Which biaxial strain in the (100) plane gives Al2GaAs2P (Imm2) a mean nearest-neighbour distance of 2.3603 Å, to within 0.0020 Å? PBEsol runs in VASP settle this. The accessible settings are limited to -3, -2, -1 and 0 %.

First run: 0 %, giving 2.3974 Å. So far the value is too high, and stretching a crystal usually moves its atoms apart. Hence the next run uses -1 %. Result: 2.3847 Å.

A linear estimate from the last two runs gives about -2.9 %. The next run uses the nearest setting, -3 %, and gives 2.3597 Å. This matches the target of 2.3603 Å within the tolerance, so the search ends after three runs.